The volume per atom of Re (hcp) is to be brought to 14.70 Å³, within 0.02 Å³, by adjusting the pressure. Each run is an LAK calculation in VASP. The settings open to calculation are restricted to 0, 2, 4, 6 and 8 GPa.

Starting at 0 GPa, one obtains 14.99 Å³. It is known that pressure lowers the volume per atom. With the current value too high, the appropriate next setting is therefore 4 GPa, giving 14.84 Å³. From the last two runs, a linear estimate puts the target at about 7.7 GPa. At 8 GPa, the nearest setting to this, the result is 14.69 Å³. The result meets the target within the tolerance, and the search stops here, after three runs.